The search covers 9 crystals that contain tin and stops at one whose volume per atom is 15.03 Å³, within 0.50 Å³. Calculations use SevenNet-l3i5 in SevenNet, one candidate per run.

The mean atomic mass of each candidate is already known and is listed below.

```
candidate              mean atomic mass (u)
ZrSnO3 (R3m)                          51.59
Si3Ge5Sn2 (R3m)                       68.48
Mg2SiSnN4 (C2)                        31.43
SrZrTiSnO6 (F-43m)                    44.14
ZrTiSn2O6 (P4mm)                      47.25
TiNbSn2O6 (P4/mmm)                    47.42
Li2Ag2Sn2Sb3As (Fmm2)                 90.72
CsLuSn2O6 (I-42m)                     64.13
HfSn3O8 (Amm2)                        55.22
```

In crystals that contain tin, the volume per atom is mostly larger when the mean atomic mass is higher, as earlier results show. The search uses this trend to pick candidates.

The first run, for ZrTiSn2O6, yields a volume per atom of 14.43 Å³. The result is too low, so the next candidate has a higher mean atomic mass: TiNbSn2O6, with 47.42 u. It gives 13.09 Å³. Against expectation, TiNbSn2O6 moves the result away from the target. Since mean atomic mass does not account for everything, the search proceeds. To raise the result, the search moves to a higher mean atomic mass, choosing ZrSnO3 (51.59 u). Its result is 15.34 Å³. The value meets the target 15.03 Å³ within the tolerance, so this crystal is the result of the search.